The question addressed is which of 13 crystals that contain sulfur has a maximum zone-centre phonon frequency without LO shift of 422 cm⁻¹, within 20 cm⁻¹. The maximum zone-centre phonon frequency without LO shift is calculated one candidate at a time with PET-OMat-S in UPET 0.3.1.

The mean nearest-neighbour distance of each candidate, as known from earlier calculations, is listed in the following table.

<table>
<tr><th>candidate</th><th>structure</th><th>mean nearest-neighbour distance (Å)</th></tr>
<tr><td>Ni6SiS2</td><td>I4mm</td><td>2.2797</td></tr>
<tr><td>Be3Pb3Se4S2</td><td>P4mm</td><td>2.3542</td></tr>
<tr><td>Ge4TeSe2S</td><td>P4/mmm</td><td>2.7701</td></tr>
<tr><td>YCoS3</td><td>cubic perovskite</td><td>2.4227</td></tr>
<tr><td>PtRuS4</td><td>Cmmm</td><td>2.3479</td></tr>
<tr><td>Ta2SN</td><td>Amm2</td><td>2.1758</td></tr>
<tr><td>Zn6TeSe3S2</td><td>Cm</td><td>2.4309</td></tr>
<tr><td>ZnCd2SeS2</td><td>P3m1</td><td>2.5142</td></tr>
<tr><td>SnS</td><td>Pnma</td><td>2.6509</td></tr>
<tr><td>Mg2Cd3TeS4</td><td>I-4m2</td><td>2.5511</td></tr>
<tr><td>TaWS8</td><td>P422</td><td>2.2894</td></tr>
<tr><td>VCrS4</td><td>Cmmm</td><td>2.3181</td></tr>
<tr><td>Ge2Bi2Te3S2</td><td>Cm</td><td>2.6478</td></tr>
</table>

Earlier results for crystals that contain sulfur show that those with a larger mean nearest-neighbour distance mostly have a lower maximum zone-centre phonon frequency without LO shift. This trend is used to guide the choice of candidates. A first calculation was made for Mg2Cd3TeS4, giving 351 cm⁻¹. To bring the result up, a candidate with a smaller mean nearest-neighbour distance is needed. The next calculation is for YCoS3, with a mean nearest-neighbour distance of 2.4227 Å, and gives 289 cm⁻¹. With YCoS3, the result moved in the wrong direction, contrary to the rule of thumb. The mean nearest-neighbour distance alone is evidently not decisive, and the search was carried on. Since the result was too low, Ni6SiS2 was chosen next for its smaller mean nearest-neighbour distance of 2.2797 Å. A value of 442 cm⁻¹ was obtained. The result matches the target, 422 cm⁻¹, and this crystal is accepted. The search is completed after three runs.